Calculations with LDA in SIESTA, one candidate at a time, are used to find which of 12 crystals that contain lead has a minimum direct gap of 1.077 eV, within 0.050 eV. These calculations start from structures that had already been relaxed with PBE.

The table below lists the candidates with their mean atomic mass, which is already known.

```
candidate                  mean atomic mass (u)
Si5SnPbC5 (P3)                             43.9
ZrTiPb2O6 (Amm2)                           64.9
PbZrO3 (cubic perovskite)                  69.3
HfTiPb2S6 (Pmm2)                           83.3
MgPb4Te2Se3 (Cm)                          134.5
ZrHfPb2S6 (Pmm2)                           87.6
HfAl2PbO6 (P-3m1)                          53.6
ZrPbS3 (Pnma)                              78.9
Cs2GePbI6 (P4/mmm)                        130.7
ZrHfPb2O6 (P4/mmm)                         78.0
Sc2SnPbO6 (R3)                             51.2
Ba2PbO4 (I4/mmm)                           78.0
```

Among crystals that contain lead, a higher mean atomic mass mostly goes with a smaller minimum direct gap, according to earlier results. This helps us choose the next candidate.

1. A calculation for ZrHfPb2O6 comes first and yields 2.249 eV.
2. This is too high, so we turn to a crystal with a higher mean atomic mass: Cs2GePbI6, with 130.7 u. It gives 0.824 eV.
3. The result is below the target. The next candidate should have a lower mean atomic mass, so we take ZrHfPb2S6 (87.6 u) and obtain 1.075 eV.

Since this crystal meets the target, the search is finished after three runs.